For 11 crystals that contain lead, the question is which one has a minimum direct gap of 1.144 eV, give or take 0.100 eV. The minimum direct gap of each candidate is calculated in turn with LDA in SIESTA. These calculations start from structures that had already been relaxed with r2SCAN.

For each candidate, the table gives the mean atomic mass, which is known beforehand.

```
candidate   structure  mean atomic mass (u)
HfPbO3         I4/mcm                  86.7
Zr2SnPbO6        Pmm2                  60.4
Sr2Ti3PbO9     P4/mmm                  44.7
Zr2HfPb3O9       P3m1                  75.1
Zn5PbS6          P3m1                  60.5
CaZr2PbO6        Pmm2                  52.6
Pb2TeS           R-3m                 143.5
HfAg2PbO4       P-6m2                  83.2
Ba2PbO4          Pbam                  78.0
CdPbTeS           R3m                 119.8
K2GePbO4           C2                  52.8
```

Guided by earlier results for crystals that contain lead, the search assumes that a higher mean atomic mass mostly means a smaller minimum direct gap. The search begins with CaZr2PbO6, which gives 3.208 eV. The result exceeds the target. Moving to a higher mean atomic mass, the next candidate is CdPbTeS (119.8 u), which gives 0.834 eV. That is too low, so a crystal with a lower mean atomic mass comes next: HfPbO3, with 86.7 u. It gives 2.254 eV. No crystal was found. The search rule, together with the values computed so far, places the wanted mean atomic mass between 86.7 u and 119.8 u. None of the candidates not yet computed lies in this window. For reference, the nearest result was that of CdPbTeS: 0.834 eV.